Using GPAW with PBE, the workflow calculates the density of 11 crystals of space group Pnma that contain silicon one by one until it finds a value of 13.5 g/cm³, within 0.3 g/cm³. The table below gives the mean atomic mass of each candidate, which is available before the search begins.

\begin{tabular}{lr}
\hline
candidate & mean atomic mass (u) \\
\hline
PdWSi & 106 \\
ZrPtSi & 105 \\
TiRuSi & 59 \\
NiSi & 43 \\
HfPtSi & 134 \\
VSi & 40 \\
HfSi & 103 \\
HfTaSi & 129 \\
BaSi2 & 64 \\
HfMoSi & 101 \\
BaAl2Si2 & 49 \\
\hline
\end{tabular}

Among crystals of space group Pnma that contain silicon, earlier results show that those with a higher mean atomic mass mostly have a higher density. This guides the choice of the next candidate. Starting the search, TiRuSi is calculated first and gives 6.7 g/cm³. This is too low, so the next candidate should have a higher mean atomic mass. The choice is HfTaSi, whose mean atomic mass is 129 u, and it gives 12.1 g/cm³. The result falls short of the target, so the search moves to HfPtSi, whose mean atomic mass of 134 u is higher. It gives 13.6 g/cm³. The result matches the target of 13.5 g/cm³ within the tolerance, so the search stops with this crystal.